# Worked example: a target band gap among crystals that contain arsenic

Find, among 11 crystals that contain arsenic, one with a band gap of 1.743 eV within 0.200 eV. Each candidate is calculated in turn with B3LYP in the unnamed plane-wave code. The geometries come from an earlier relaxation with another method, PBE.

The mean atomic mass of each candidate is already known:

| candidate | mean atomic mass (u) |
|---|---|
| GaAs (zinc blende) | 72 |
| Ga2SbAs (P-4m2) | 84 |
| Li2BiAsF12 (P-1) | 33 |
| Al3In3Sb2AsP3 (P31m) | 70 |
| OsAs2 (Pnnm) | 113 |
| In2SbAs (P-4m2) | 107 |
| In5AsP4 (R3m) | 77 |
| FeAs2 (Pnnm) | 69 |
| Al3Ga2As2P3 (Cm) | 46 |
| NaCaAsO4 (Pnma) | 29 |
| AlAs (zinc blende) | 51 |

For crystals that contain arsenic, earlier results show that those with a higher mean atomic mass mostly have a smaller band gap, so the choice follows mean atomic mass.

We start with Al3Ga2As2P3: 2.834 eV. To bring the value down, we choose a higher mean atomic mass. FeAs2 has 69 u and gives 1.699 eV. This is the one looked for. It agrees with 1.743 eV within the tolerance.